The target is a mean nearest-neighbour distance of 1.8387 Å for ZrMo2O8 (C2/c), with a tolerance of 0.0006 Å, and the setting to be varied is the biaxial strain in the (010) plane. The calculations are done with PBE in GPAW. It should be kept in mind that the runs are restricted to the settings -3, -1.5, 0, +1.5 and +3 %.

At 0 %, the first run gives a value of 1.8351 Å. Stretching a crystal usually moves its atoms apart, as is known from physics. With the current value too low, this fixes the side on which the next setting lies, and +3 % was therefore run. Its result was 1.8439 Å. A linear estimate from the last two points puts the target at roughly +1.2 %. The next run is therefore made at +1.5 %, the nearest available setting, and gives 1.8391 Å. The value now agrees with the target of 1.8387 Å within the tolerance, and the search is complete after three runs.